## Tuning the mean nearest-neighbour distance of VB2 (P6/mmm) by strain along [1-100] under uniaxial stress

The aim is to find the strain along [1-100] under uniaxial stress that gives VB2 (P6/mmm) a mean nearest-neighbour distance of 1.899 Å, to within 0.001 Å. Runs with PBE in VASP settle the question. Runs are available only at the following settings: -1.6, -0.8, 0, +0.8 and +1.6 %.

At 0 %, the starting point, the result is 1.920 Å. So far the result is too high. It is known that stretching a crystal usually moves its atoms apart, which points the search toward -0.8 %. That run gives 1.909 Å. From a straight line through the two latest results, the target should be reached at roughly -1.53 %. At -1.6 %, the nearest setting available, the result is 1.899 Å. That is within the tolerance of the target, so the search ends after three runs in total.